We look for a crystal with an elastic constant C12 of 83.48 GPa, within 3.00 GPa, among 10 elemental crystals, calculating one candidate after another with SevenNet-0 in SevenNet. For each candidate, the volume per atom has already been calculated. Those values are as follows.

| candidate | volume per atom (Å³) |
|---|---|
| Ag (bcc) | 18.10 |
| Sn (diamond) | 36.64 |
| Fe (bcc) | 11.52 |
| Li (bcc) | 20.14 |
| Zr (fcc) | 23.48 |
| Sn (Pm-3m) | 29.52 |
| Ca (bcc) | 41.56 |
| Ba (bcc) | 59.52 |
| Na (bcc) | 37.17 |
| K (bcc) | 75.75 |

Previous results for elemental crystals suggest a useful rule: where the volume per atom is larger, the elastic constant C12 is mostly lower. The search makes use of this.

1. We start with Ba, which gives 16.97 GPa.
2. The result falls short, pointing to a crystal with a smaller volume per atom. We take Zr, at 23.48 Å³, and obtain 85.68 GPa.

This is the crystal being sought, so the search ends here.